**Which biaxial strain in the (100) plane gives K2GeSnCl6 (Pm) the wanted density**

This search looks for the biaxial strain in the (100) plane at which the density of K2GeSnCl6 (Pm) comes to 2.70 g/cm³, within 0.01 g/cm³, using PET-OMAD-S in UPET 0.3.1. Our setup supports runs at -1.5, -0.75, 0, +0.75 and +1.5 % only.

The first run, at 0 %, gives 2.72 g/cm³. The value so far is too high. Since stretching a crystal usually lowers its density, the search moves to +1.5 %, which gives 2.67 g/cm³. From a linear estimate on the last two points, the target lies at about +0.60 %. The run at the nearest setting, +0.75 %, gives 2.70 g/cm³. The target of 2.70 g/cm³ is met within the tolerance, so no further run is needed.